### The thickness of a film with (110) faces at which BN (zinc blende) reaches a target ionisation energy

To find the thickness of a film with (110) faces giving BN (zinc blende) an ionisation energy of 6.387 eV (tolerance 0.020 eV), a series of MS2 calculations was carried out in VASP. Before these calculations, the structures had been relaxed using PBEsol. Results can only be obtained for 3.8, 5.1, 6.4 and 7.7 Å.

Starting at 5.1 Å, the result is 6.654 eV. This is too high, and a single run does not show which way to move, so a second run is made at 6.4 Å. It gives 6.670 eV. That step took the value further from the target. Trying the other side, at 3.8 Å, gives 6.388 eV. As this is within the tolerance around the target, the search ends.

Each calculation mentioned above appears in the following table, ordered as it was run.

```
thickness (Å)  ionisation energy (eV)
5.1                             6.654
6.4                             6.670
3.8                             6.388
```